This section locates, by r2SCAN calculations in VASP 6.6.1, the biaxial strain in the (001) plane for which the strain normal to the plane of CoNi2PdSi8 (Cm) equals -1.60 % within 0.20 %. Calculations are available only at -1.6, -0.8, +0.8 and +1.6 %.

At -1.6 %, the first calculation yields 1.90 %.

It is known that a crystal that is stretched in a plane usually gets thinner across it. As the result was too high, the search moved to -0.8 % and obtained 0.94 %.

The linear estimate from the last two runs places the target near +1.32 %. We run at +1.6 %, the closest available setting, and obtain -1.68 %.

This value falls within the tolerance, and no further runs are needed.

In order of execution, the runs are as follows.

```
strain (%),normal strain (%)
-1.6,1.90
-0.8,0.94
1.6,-1.68
```